Target: an electron affinity of 1.677 eV, within 0.060 eV, among 10 films with (11-20) faces. Each candidate is calculated in turn using rev-vdW-DF2 in CP2K.

The band gap of each candidate, from earlier calculations, is listed below.

```
candidate          crystal structure                    film  band gap (eV)
AlGaAsN(11-20)                  P3m1                   3.6 Å          2.149
CdZnS2(11-20)                   P3m1                   5.9 Å          2.101
Al5B5As2N8(11-20)                  –  7 Å, As at the surface          1.384
Al5B5Sb2N8(11-20)                  –  7 Å, Sb at the surface          1.042
AlBN2(11-20)                       –   7 Å, N at the surface          2.420
InBSbN(11-20)                   P3m1                   3.6 Å          0.473
ZnCdTe2(11-20)                  P3m1                   8.8 Å          1.721
GeSnTeSe(11-20)                  R3m                   6.3 Å          0.647
CdHgS2(11-20)                   P3m1                   4.1 Å          1.822
LaYO3(11-20)                    P3m1                   7.6 Å          2.588
```

Among films with (11-20) faces, a larger band gap has mostly gone with a smaller electron affinity in earlier results. The choice follows this.

Starting with AlBN2(11-20), the calculated electron affinity is 2.734 eV. As the value is above the target, LaYO3(11-20) is chosen next for its larger band gap of 2.588 eV. It yields 1.704 eV. The search ends with this crystal, which meets the target after two runs.